In this example we had 11 sheets that contain selenium and wanted to find one with a band gap of 0.734 eV, within 0.050 eV. We calculated the band gap with PBE+D3 in VASP, one candidate at a time.

Before starting, we collected the mean nearest-neighbour distance of every candidate from earlier calculations, as shown in the following table.

```
candidate	form	mean nearest-neighbour distance (Å)
AlGaSeS	single layer	2.387
GaInSe2	turned 180°, Se over a hollow	2.579
AlGa5Se3S3	single layer	2.379
SnSeS	single layer	2.649
Ga6Te3Se2S	single layer	2.501
Bi2Se3	turned 180°, Se over Se	2.910
Ga2TeSe	single layer	2.519
Al5GaSe3S3	single layer	2.359
Sb2Se3	2 layers	2.675
Bi2Te2Se	3 layers	3.068
As2Se3	2 layers	2.669
```

Among sheets that contain selenium, a larger mean nearest-neighbour distance had mostly gone together with a smaller band gap in earlier results. This pattern helped us decide which candidate to try.

As the first candidate we took Bi2Te2Se. The result was 0.394 eV.

We were below the target. Following the rule of thumb, we tried Bi2Se3, whose mean nearest-neighbour distance of 2.910 Å is smaller. The result was 0.702 eV.

The search was finished. Bi2Se3 had a value of 0.702 eV, which met the target of 0.734 eV, after two runs.